# Screening crystals of space group P-31m for a desired transverse speed of sound

The aim is to identify which of 12 crystals of space group P-31m has a transverse speed of sound of 3.29 km/s, to within 0.10 km/s. The transverse speed of sound is calculated with PBEsol in the unnamed code, one candidate at a time. For each candidate, the volume per atom has been determined in previous calculations, as summarised in the table below.

| candidate | volume per atom (Å³) |
|---|---|
| Mn2FeAs6C6 | 19.471 |
| ThZr2O6 | 14.064 |
| CaCo2O6 | 11.110 |
| CaRu2O6 | 12.379 |
| W2C | 12.331 |
| MgZn5Te6 | 23.391 |
| Ni2Cu7 | 11.045 |
| Ni2Rh7 | 12.919 |
| V6CN2 | 10.321 |
| Y6O | 26.401 |
| ThHf2O6 | 13.919 |
| Ti6NO2 | 11.847 |

Earlier results for crystals of space group P-31m show that those with a larger volume per atom mostly have a lower transverse speed of sound. This tendency guides the choice of candidates here.

For CaRu2O6, the first crystal considered, the transverse speed of sound comes out as 2.93 km/s.

This value is too low, so a crystal with a smaller volume per atom is considered next: V6CN2, whose volume per atom is 10.321 Å³. It gives 4.78 km/s.

A linear estimate from the last two results puts the target near a volume per atom of 11.979 Å³. The closest remaining candidate is Ti6NO2 (11.847 Å³), which yields 4.50 km/s.

This value is too high, so a crystal with a larger volume per atom is considered next: W2C, whose volume per atom is 12.331 Å³. It gives 3.28 km/s.

This crystal is therefore the one that was sought, and the search ends after four runs.